Here we search for the pressure that brings the mean nearest-neighbour distance of In2Co (Fddd) to 2.622 Å within 0.004 Å, using PET-OMat-S in UPET. Our choice is restricted to 0, 2.5, 5, 7.5 and 10 GPa, because these are the only settings at which a run can be done.

We begin with 0 GPa, which gives 2.696 Å.

At this point the value is too high. Recall that pressure usually brings the atoms closer together. Following this, we move to 2.5 GPa, which gives 2.673 Å.

The linear estimate from the two latest results is about 8.0 GPa. The closest setting to that is 7.5 GPa, which gives 2.636 Å.

From the last two runs, a straight line suggests 9.4 GPa. We take the nearest available setting, 10 GPa, and obtain 2.620 Å.

This is close enough to 2.622 Å, so the search is complete after four runs.